The aim here is to find the biaxial strain in the (10-10) plane at which the density of AlBN2 (P3m1) reaches 3.247 g/cm³, within 0.010 g/cm³. This is done with calculations using PBE in VASP 6.6.1. Only a fixed set of settings is available for the runs, namely -2.4, -1.2, 0, +1.2 and +2.4 %.

The value at +2.4 %, the first setting tried, is 3.163 g/cm³. Because stretching a crystal usually lowers its density, and the value at this point is too low, it makes sense to move to 0 %. This run gave 3.271 g/cm³. With the target between the results for 0 % and +2.4 %, the setting +1.2 % is tried next. It gives 3.218 g/cm³. The search ends without a match. The results for 0 % and +1.2 % bracket the target of 3.247 g/cm³, but both are outside the tolerance, and there is no setting between them. The nearest result is 3.271 g/cm³, from 0 %. Drawing a straight line between the two results gives an estimate of about +0.5 % for the target.